## Finding the strain along [11-20] under uniaxial stress that gives ZnGeO3 (R3c) a chosen mean nearest-neighbour distance

For ZnGeO3 (R3c), which strain along [11-20] under uniaxial stress gives a mean nearest-neighbour distance of 1.879 Å, within 0.001 Å? We answer this with calculations in CP2K, using LDA. A run may be requested at -2, -1, 0, +1 and +2 %, but not at any other setting.

We begin at 0 %, which gives 1.876 Å.

The value so far is too low. Since stretching a crystal usually moves its atoms apart, the next setting to try is +2 %, which gives 1.879 Å. This is within the tolerance of the target, and the search is complete.